For KCl (rock salt), the strain along [111] under uniaxial stress is sought at which the volume per atom equals 30.04 Å³ within a tolerance of 0.01 Å³. The calculations are done with PBEsol in Quantum ESPRESSO. Only the settings -1, -0.5, 0, +0.5 and +1 % are available for the runs.

The search begins at 0 %, where the result is 30.13 Å³.

It is known that stretching a crystal usually gives it more volume. As the value so far is too high, the next setting lies on the side this indicates, and the run at −0.5 % gives 30.09 Å³.

Taking the last two runs and assuming a straight line, the target is expected near −1.13 %. The nearest possible setting is −1 %, and it gives 30.04 Å³.

This is within the tolerance, and the search ends here.

The table below summarises every run described so far, arranged in the order of execution.

```
strain (%)	volume per atom (Å³)
0	30.13
-0.5	30.09
-1	30.04
```